## Screening crystals that contain aluminium by volume per atom

Among 10 crystals that contain aluminium, we search for one whose volume per atom is 10.571 Å³ within 0.500 Å³. The candidates are calculated one by one with r2SCAN, using the unnamed plane-wave code.

Each candidate's mean atomic mass is already available and is shown in the table.

```
candidate,mean atomic mass (u)
Al2CdAu4 (I-4),136
Al2Tl (cubic Laves),86
Al3BP4 (P-43m),27
Ti3Al (Fm-3m),43
Al3Ni (Pnma),35
AlGa3O6 (R3),33
ScAl7N8 (P3m1),22
AlCu3 (Fm-3m),54
Al2BN3 (P3m1),18
AlCu3 (Pmmn),54
```

In crystals that contain aluminium, as earlier results show, the volume per atom is mostly larger when the mean atomic mass is higher. This served as our guide in the search.

We start with Al3BP4, which gives 18.145 Å³. The result is above the target. We therefore pick Al2BN3, whose mean atomic mass is lower at 18 u, and obtain 8.966 Å³. The next candidate is chosen with a straight line through the last two results, which meets the target at a mean atomic mass of about 20 u. This is closest to ScAl7N8 (22 u), which gives 10.855 Å³. This is the crystal we were looking for, so the search ends here.